Among 11 crystals that contain gallium, which one reaches an effective hole mass of 0.789 mₑ within 0.050 mₑ? The effective hole mass is calculated for a single candidate at a time, using PBEsol in VASP.

From earlier calculations, the band gap of each candidate is already known, and the table below lists these values.

```
candidate           band gap (eV)
Al5Ga2InAs6P2 (Pm)          1.186
GaBN2 (R3m)                 2.760
AlGa4As3P2 (Cm)             1.162
Ga8SbAs6P (Pmm2)            0.311
LuGa2BiO6 (P-3m1)           1.647
GaAlP2 (Pmc2_1)             1.317
YGaCu2O4 (Imm2)             1.239
AlGa4InP6 (Cm)              1.238
Ga2In2AsP3 (Amm2)           0.564
Al3Ga2As2P3 (R3m)           1.157
Ga3In3As2P4 (Cm)            0.329
```

To choose the next candidate, we rely on a trend seen in earlier results for crystals that contain gallium: a larger band gap mostly comes with a larger effective hole mass. We start with Ga8SbAs6P, which gives 0.062 mₑ. The result is below the target, so we pick a crystal with a larger band gap. AlGa4As3P2, at 1.162 eV, gives 0.171 mₑ. That is too low, so next comes a crystal with a larger band gap: LuGa2BiO6, whose band gap is 1.647 eV. It gives 1.469 mₑ. A linear estimate from the last two results places the target near a band gap of 1.393 eV. The closest remaining candidate is GaAlP2, at 1.317 eV, which gives 0.343 mₑ. The results so far and the rule that guided the search indicate that the crystal we are after should have a band gap between 1.317 eV and 1.647 eV. None of the untried candidates falls in that range, so the search ends here without a match. The closest result was that of GaAlP2, at 0.343 mₑ.